Using VASP with TPSS, I determine at which pressure the band gap of SrCN2 (R-3m) is 3.832 eV, to within 0.010 eV. The protocol allows runs at 0, 2, 4, 6 and 8 GPa and at no other settings.

I begin with a run at 6 GPa and obtain 3.799 eV. The value is below the target, and one run does not show the direction. A second run at 2 GPa gives 3.672 eV.

That was the wrong direction. Next I take 8 GPa, on the other side, with a result of 3.856 eV. Between 6 GPa and 8 GPa there is no further setting to try, and the target of 3.832 eV falls between their results. Neither is within the tolerance. Closest: 8 GPa, giving 3.856 eV. Linear estimate for the target: about 7.2 GPa.

The table below lists all runs described above, in the order in which I made them.

\begin{tabular}{lr}
\hline
pressure (GPa) & band gap (eV) \\
\hline
6 & 3.799 \\
2 & 3.672 \\
8 & 3.856 \\
\hline
\end{tabular}